Among 11 crystals that contain chlorine, one with a volume per atom of 31.018 Å³ to within 0.500 Å³ is sought. Candidates are calculated one after another, using PET-MAD-S 1.6 in UPET.

The table below gives the known mean atomic mass of every candidate.

\begin{tabular}{lr}
\hline
candidate & mean atomic mass (u) \\
\hline
Ca2ClF3 (R3m) & 28.77 \\
BaSrCl2F2 (R-3m) & 55.64 \\
Rb6Br5Cl (C2/m) & 78.98 \\
CsRbGe2Cl6 (Pm) & 57.63 \\
KTlCl2 (P-3m1) & 78.59 \\
Ca4Cl5F3 (Pm) & 32.88 \\
Cs2NaSbCl6 (Fm-3m) & 62.33 \\
Zn2SnPCl3 (P4/mmm) & 55.26 \\
Ca3AsCl3 (Pm-3m) & 43.07 \\
SrPbCl4 (R-3m) & 72.77 \\
NaInCl4 (R-3m) & 46.60 \\
\hline
\end{tabular}

Earlier results show that for crystals that contain chlorine the volume per atom is mostly larger when the mean atomic mass is higher. The choice of candidates follows this trend.

The first calculation, for Ca2ClF3, gives 16.774 Å³.

With the value too low, the next choice is Cs2NaSbCl6, whose mean atomic mass of 62.33 u is higher. The calculation gives 31.343 Å³.

The value is within the tolerance of the target, so this is the crystal that was looked for, and two runs were needed.